**Picking out one of the crystals of space group P4_12_12 by its band gap**

The question is which of 9 crystals of space group P4_12_12 has a band gap of 3.63 eV, within 0.10 eV. The band gap is calculated for one candidate at a time with r2SCAN in VASP. The geometries used here come from an earlier relaxation with PBEsol. For all candidates the mean atomic mass is known in advance, as shown in the following table.

| candidate | mean atomic mass (u) |
|---|---|
| LiScO2 | 20.97 |
| LiAlO2 | 16.48 |
| SnF2 | 52.24 |
| LiGaO2 | 27.17 |
| GeO2 | 34.88 |
| SiO2 | 20.03 |
| TeO2 | 53.20 |
| CO2 | 14.67 |
| LiInO2 | 38.44 |

In earlier results for crystals of space group P4_12_12, those with a higher mean atomic mass have mostly had a smaller band gap, and this guides the choice here.

First up is TeO2, with a result of 3.27 eV.

The result is too low, so a crystal whose mean atomic mass is lower comes next. That is SnF2 (52.24 u), which gives 3.56 eV.

That matches the target of 3.63 eV, and the search ends after two runs.